### A crystal with the wanted band gap, picked from crystals that contain sulfur

This search goes through 13 crystals that contain sulfur looking for a band gap of 3.6 eV (tolerance 0.1 eV). Each candidate is calculated on its own, using WC in Elk. Before these calculations, all structures had been relaxed with PBE. The mean atomic mass of each candidate is already known:

| candidate | mean atomic mass (u) |
|---|---|
| Li2CdSiS4 (I-4) | 35.3 |
| MgZn3S4 (Pmm2) | 43.6 |
| Cd2SeS (P3m1) | 84.0 |
| BeS (wurtzite) | 20.5 |
| CuAgS (Cmcm) | 67.8 |
| Na3SI (Pm-3m) | 45.6 |
| HfTiS4 (Cmmm) | 59.1 |
| Pb2SeS (R-3m) | 131.4 |
| CaHfSO2 (P4/mmm) | 56.5 |
| ZnCd2SeS2 (P3m1) | 72.2 |
| CdS (zinc blende) | 72.2 |
| Zn2SeS (P-4m2) | 60.4 |
| Ni2SeS (P-4m2) | 57.1 |

The choice is guided by earlier results for crystals that contain sulfur, where a higher mean atomic mass mostly came with a smaller band gap.

First candidate: Cd2SeS, with a band gap of 0.5 eV.

That falls short. Trying a lower mean atomic mass with Li2CdSiS4 (35.3 u) gives 3.0 eV.

From a straight line through the last two results, we'd want a mean atomic mass near 23.6 u. BeS comes nearest (20.5 u) and gives 3.6 eV.

So this crystal is the one the search was after. Done after three runs.